From 9 single layers, a crystal is to be identified whose ionisation energy is 5.76 eV, within 0.10 eV. The ionisation energy is obtained one candidate at a time from PBE+D3(BJ) calculations in VASP. All calculations use crystal structures that had previously been relaxed with r2SCAN.

For each candidate, the band gap has already been calculated. The values are as follows.

```json
[
  {"candidate": "CaMg2Cl6", "band gap (eV)": 5.576},
  {"candidate": "Bi2Sb2Te4SeS", "band gap (eV)": 0.723},
  {"candidate": "CaMg4ZnCl12", "band gap (eV)": 4.902},
  {"candidate": "BiSbTe2Se", "band gap (eV)": 0.688},
  {"candidate": "BiSbTe2S", "band gap (eV)": 0.810},
  {"candidate": "Ga2InSe2S", "band gap (eV)": 1.800},
  {"candidate": "In2Sb4Te3Se6", "band gap (eV)": 0.293},
  {"candidate": "Mg2ZnCl6", "band gap (eV)": 4.871},
  {"candidate": "Bi2Sb4Te3Se6", "band gap (eV)": 0.720}
]
```

Since earlier results for single layers show that a larger band gap mostly accompanies a higher ionisation energy, this relation serves as a guide in choosing among the candidates. Starting with Mg2ZnCl6, the calculated ionisation energy is 7.90 eV. To lower the result, the search moves to a smaller band gap: Ga2InSe2S, with 1.800 eV, gives 5.82 eV. As this agrees with the target value of 5.76 eV within the tolerance, this crystal is the one sought.